This entry records a search for the biaxial strain in the (0001) plane at which Zn2Cd2SeS3 (P3m1) attains a mean nearest-neighbour distance of 2.408 Å to within 0.003 Å, using PBEsol in VASP. For this question the available runs cover -3, -1.5, 0, +1.5 and +3 % only.

A first calculation at 0 % returns 2.420 Å.

Given that stretching a crystal usually moves its atoms apart, a result that is too high calls for a move toward -3 %. The run there gives 2.393 Å.

Taking a straight line through the previous two runs, the target falls at about -1.3 %, and the closest setting that can be used, -1.5 %, produces 2.406 Å.

The value is close enough to the target of 2.408 Å, which ends the search after three runs.